# Setting the density of states near the Fermi level of NiSe (NiAs type) by varying the biaxial strain in the (0001) plane

Which biaxial strain in the (0001) plane gives NiSe (NiAs type) a density of states near the Fermi level of 0.77 states/eV per atom, within 0.01 states/eV per atom? We address this with PBE calculations in SIESTA 5.4.2. Calculations are available only at -2, -1, 0, +1 and +2 %.

We start at 0 %. This gives 0.71 states/eV per atom.

The first value is too low. To learn which way to move, we run at +1 %. This gives 0.74 states/eV per atom.

A straight line through the last two runs reaches the target near +2.0 %. The nearest available setting is +2 %. It gives 0.77 states/eV per atom.

The target, 0.77 states/eV per atom, is thus met within the tolerance. In total the search took three runs.